Screening crystals that contain selenium by formation energy

We look for the crystal among 14 crystals that contain selenium whose formation energy is -1.365 eV/atom, within 0.040 eV/atom, and calculate the formation energy of one candidate at a time with r2SCAN+D3(BJ) in GPAW. Previous calculations fix the volume per atom of every candidate. The table below gathers these results.

| candidate | structure | volume per atom (Å³) |
|---|---|---|
| GaInSe2 | P-6m2 | 26.803 |
| Al2Ga6TeSe7 | P3m1 | 25.303 |
| Al2TeSe | P3m1 | 27.960 |
| ZrTeSe2 | Pm | 25.751 |
| GaBi5Te5Se4 | P3m1 | 30.793 |
| ZrTaSe4 | P-3m1 | 23.581 |
| WMoSeS3 | P3m1 | 18.489 |
| ReMoTe2Se2 | P3m1 | 22.798 |
| Ga2TeSe | P-3m1 | 27.423 |
| As4TeSeS4 | Imm2 | 28.122 |
| NbCuSe2O7 | Cmcm | 13.134 |
| GeSn2Se6 | C2/m | 25.157 |
| Al2SeS | R3m | 23.307 |
| NbMo3Se8 | Pmm2 | 20.707 |

The search draws on a trend among crystals that contain selenium: in earlier results, those with a larger volume per atom mostly show a higher formation energy. The search starts with GeSn2Se6, whose formation energy comes out at -0.342 eV/atom. The value lies above the target, and NbCuSe2O7, with a smaller volume per atom of 13.134 Å³, comes next. The calculation yields -1.351 eV/atom. This matches the target of -1.365 eV/atom, and the search stops after two runs.